## Screening crystals of space group P4/mmm for a target transverse speed of sound

The task is to find, among 8 crystals of space group P4/mmm, a crystal whose transverse speed of sound is 1.48 km/s to within 0.09 km/s. Each candidate is calculated separately using SIESTA with vdW-DF-C09. For each candidate, the mean nearest-neighbour distance from earlier calculations is listed below.

```
candidate	mean nearest-neighbour distance (Å)
Ni2CN	2.0130
Ca2SO	2.6441
ZnCuO2	2.1077
WS2O	2.1164
AgAu	2.8738
HfTiPb2O6	2.1404
RbTlH2	2.9597
WSO2	2.0146
```

To choose the next candidate, I relied on earlier results for crystals of space group P4/mmm: in these, a larger mean nearest-neighbour distance mostly comes with a lower transverse speed of sound.

1. I started with ZnCuO2. Its transverse speed of sound comes out as 3.24 km/s.
2. Since the result is too high, I moved to AgAu, whose mean nearest-neighbour distance is larger at 2.8738 Å. The result is 1.54 km/s.

This crystal meets the target of 1.48 km/s, and I stopped the search here.